### Finding the share of Ta replaced by Nb that gives TaC (rock salt) a chosen maximum zone-centre vibration frequency

The task: find the share of Ta replaced by Nb at which TaC (rock salt) has a maximum zone-centre vibration frequency of 618 cm⁻¹, to within 2 cm⁻¹. We compute with PBEsol in VASP. Runs are possible at 0, 25, 50, 75 and 100 %, and at no other setting.

The first run, at 100 %, gives 592 cm⁻¹.

Since the first run sits at the end of the range and falls short, the next step goes the only way left. We try 50 % and obtain 611 cm⁻¹.

The last two runs, joined by a straight line, reach the target near 32 %. The run at 25 %, the nearest setting, returns 619 cm⁻¹.

This matches the target 618 cm⁻¹ within the tolerance, so no further run is needed. The search uses three runs.